The biaxial strain in the (100) plane at which the minimum direct gap of Al2Cu2TeS3 (C2) equals 1.54 eV within 0.01 eV is sought. Calculations are carried out with r2SCAN in the unnamed plane-wave code. Runs are restricted to the settings 0, +0.75, +1.5 and +2.25 %.

The initial setting is 0 %, for which the calculation gives 1.62 eV. Because the first run was placed at the end of the available range and its value was too high, the search is restricted to the settings on one side. The next run uses +0.75 %, and 1.58 eV is obtained. From a linear estimate based on the last two results, the target is expected near +1.50 %. The closest setting that can be used is +1.5 %, where 1.54 eV is obtained. This is within the tolerance around the target of 1.54 eV, and the search is ended after three runs.